Task: find the share of Al replaced by Ga at which the static permittivity of LiAlO2 (R-3m) reaches 15.9, within 0.2. Each trial is a PBEsol calculation in VASP. Runs can only be set up at the following settings: 0, 33.3, 66.7 and 100 %.

A first calculation at 0 % yields 11.2. Since the starting setting was an extreme one and its result came out too low, the search can only move in one direction. Trying 66.7 % gives 14.4.

From a linear estimate based on the last two runs, the target lies near 98 %. The closest setting we can use is 100 %, giving 16.0. With this, the result is within the tolerance and we stop after three runs.

The table below lists every run described above, in the order in which they were made.

| share replaced (%) | static relative permittivity |
|---|---|
| 0 | 11.2 |
| 66.7 | 14.4 |
| 100 | 16.0 |